Determination of the biaxial strain in its plane that gave Sb2SeSI2 (single layer) the wanted effective electron mass

At which biaxial strain in its plane does the effective electron mass of Sb2SeSI2 (single layer) come to 0.52 mₑ, within 0.01 mₑ? PBE+D3 calculations in Quantum ESPRESSO 7.5 were used to find out. Structural relaxation had been done separately, with PBE+D3(BJ). The available runs covered -3, 0, +1.5 and +3 %, and nothing in between or beyond.

The search started at +3 %, which gave 0.43 mₑ. The search started from an end setting, where the value was found to be too low. This left settings on one side only. +1.5 % followed and yielded 0.44 mₑ.

The last step went the right way but not far enough, so the next run was at 0 %. It gave 0.47 mₑ. A linear estimate from the last two results put the target at about −2.5 %. The run was made at −3 %, the closest setting, and gave 0.51 mₑ. This was within the tolerance, and the search ended after four runs.